We look among 12 crystals of space group Cmc2_1 for one whose effective hole mass is 0.88 mₑ, to within 0.08 mₑ. Each candidate is calculated separately with r2SCAN in GPAW. From earlier calculations, the minimum direct gap of each candidate is already known:

| candidate | minimum direct gap (eV) |
|---|---|
| BaSrCdP2 | 1.24 |
| RbKTe3 | 0.88 |
| Mg2CdSe2S | 2.72 |
| Na2GeS3 | 3.00 |
| Ge2N2O | 3.54 |
| Ag2GeS3 | 1.09 |
| Cd3TeSe2 | 0.71 |
| BaSrHgP2 | 0.71 |
| B3AsP2 | 1.48 |
| Cs2Se3 | 1.12 |
| B3P2N | 1.10 |
| Na2GeO3 | 4.06 |

Earlier results for crystals of space group Cmc2_1 show that those with a larger minimum direct gap mostly have a larger effective hole mass. That guides the choice here. First candidate: Cs2Se3. Its effective hole mass comes out at 2.41 mₑ. Since that is too high, we pick a crystal with a smaller minimum direct gap, namely Cd3TeSe2 at 0.71 eV. It gives 0.26 mₑ. A straight line through the last two results puts the target at a minimum direct gap of about 0.83 eV. Of the candidates left, RbKTe3 comes nearest, at 0.88 eV, and gives 0.91 mₑ. This crystal meets the condition, and the search ends here.